To find the shear strain between [110] and [001] at which KNbO3 (P4mm) has a band gap of 1.54 eV (within 0.02 eV), I did a series of PBEsol runs with VASP. The calculations can only be run at 0, +1.8, +3.6 and +5.4 %.

At +5.4 %, the starting point, the result was 1.88 eV. The first run used a setting at one end of the range, and its result was too high. That leaves only the settings on one side, so I tried +3.6 % next, which gave 1.86 eV. The last step helped but fell short, so the next run went further, to +1.8 %. The result was 1.84 eV. Since the value moved towards the target without reaching it, I carried on in the same direction to 0 %, which gave 1.54 eV. That falls within the tolerance, so no further runs were needed.

I've listed every run below in the order it was carried out.

```
strain (%)  band gap (eV)
5.4                  1.88
3.6                  1.86
1.8                  1.84
0                    1.54
```